I looked for a crystal with a band gap of 2.748 eV, within 0.030 eV, among 11 crystals that contain sulfur, working through them one at a time with evGW0@PBEsol in VASP. The geometries come from an earlier relaxation with r2SCAN, not from these calculations.

For every candidate the mean atomic mass was already available, as the table below shows.

| candidate | mean atomic mass (u) |
|---|---|
| Zn2AlAgSe3S (Cm) | 66.82 |
| Be2AlCuS4 (I-42m) | 29.60 |
| Zn2AlAgS4 (I-42m) | 49.23 |
| Zn2AlAgSeS3 (Cm) | 55.10 |
| HfSnS4 (I-4) | 70.91 |
| Mg2SeS (I-42d) | 39.91 |
| MgCd3S4 (I-42m) | 61.22 |
| ZrSnS4 (I-4) | 56.36 |
| AlGaTeS2 (Cc) | 57.69 |
| BeCd3S4 (I-42m) | 59.31 |
| TiSnS4 (I-4) | 49.14 |

In earlier results for crystals that contain sulfur, the ones with a higher mean atomic mass mostly have a smaller band gap, so I picked candidates with that in mind.

For Zn2AlAgSeS3, the first one I calculated, the result was 2.948 eV.

Since the result was above the target, I moved to BeCd3S4, with a higher mean atomic mass of 59.31 u, and got 2.753 eV.

That makes this crystal the one being looked for, and the search stops here.